Among 13 crystals of four elements, we look for one with a mean nearest-neighbour distance of 2.1055 Å, within 0.0300 Å, calculating each candidate separately with SevenNet-0 in SevenNet 0.13.0.

Each candidate is listed here with its mean atomic mass, which needs no new calculation.

| candidate | mean atomic mass (u) |
|---|---|
| In3SbAsN (P3m1) | 93 |
| KAgHN (R3m) | 40 |
| Si7Ge4SnC4 (P3m1) | 41 |
| AlGaAg2O4 (Pc) | 47 |
| Zr2HfTiSi4 (Pm) | 65 |
| LaLuRh6B4 (P6/mmm) | 81 |
| WMoSi3Ge (Amm2) | 73 |
| Ca3Cu2HgO6 (P2/m) | 45 |
| Zr2V2WMo (C2/m) | 94 |
| Nb2MnCoSb2 (R3m) | 91 |
| Al2In3As2P3 (Cm) | 64 |
| Al8Co3Ni2Cu3 (Pmm2) | 44 |
| Sr2Ca2Sb2O (Imm2) | 74 |

Within crystals of four elements, those with a higher mean atomic mass have mostly shown a larger mean nearest-neighbour distance in earlier results, and this guides the search. The first candidate is Al8Co3Ni2Cu3, and its mean nearest-neighbour distance comes out as 2.4946 Å. To bring the value down, the search moves to a lower mean atomic mass. With 40 u, KAgHN is chosen, and it gives 1.7586 Å. A linear estimate from the last two results places the target near a mean atomic mass of 42 u. The closest remaining candidate is Si7Ge4SnC4 (41 u), which yields 2.1239 Å. This is the crystal that was sought, and no further candidates need to be checked.